## Finding the biaxial strain in the (10-10) plane that gives Ta6CN2 (P312) a chosen strain normal to the plane

Here the biaxial strain in the (10-10) plane serves as the setting to be tuned. The goal is a strain normal to the plane of -1.1 % for Ta6CN2 (P312), within 0.1 %, as calculated with r2SCAN in VASP 6.6.1. Only the settings -1.6, -0.8, +0.8 and +1.6 % are accessible in the calculations.

At -1.6 %, the result is 1.2 %. It is known that a crystal that is stretched in a plane usually gets thinner across it. With the current value too high, this fixes the side on which the next setting lies. The run at +0.8 % gave -0.6 %. A linear estimate puts the target at roughly +1.47 %. The nearest setting, +1.6 %, gives -1.2 %. The target was -1.1 %, and this result lies within the tolerance. The search therefore ends.